The question here is at which strain along [0001] under uniaxial stress the maximum zone-centre phonon frequency without LO shift of ZnCdSeS (P3m1) reaches 286.01 cm⁻¹, within 0.50 cm⁻¹. We answer it with r2SCAN calculations in GPAW. The available settings are limited to -2.4, -1.6, -0.8 and 0 %.

The first calculation is done at 0 %. It comes out at 279.74 cm⁻¹.

The value from the first run, made at one end of the range of settings, is too low. The remaining candidates all lie on one side of it. Taking -1.6 % next, we get 285.91 cm⁻¹.

That is within the tolerance, so the search ends here.